The question here is at which share of Sb replaced by Bi the lattice parameter b of TaSbSe4 (single layer) reaches 6.6972 Å, within 0.0070 Å. We answer it with PBEsol calculations in VASP 6.6.1. Runs can only be done at the following settings: 0, 25, 50, 75 and 100 %.

Our first run is at 100 %, with a result of 6.7636 Å. The first run already used the setting at one end of the range, and the result came out too high. That leaves only the settings on one side, so the next run uses 50 %, which gives 6.6956 Å. With 6.6956 Å at 50 %, we are within range of 6.6972 Å. The search needed two runs.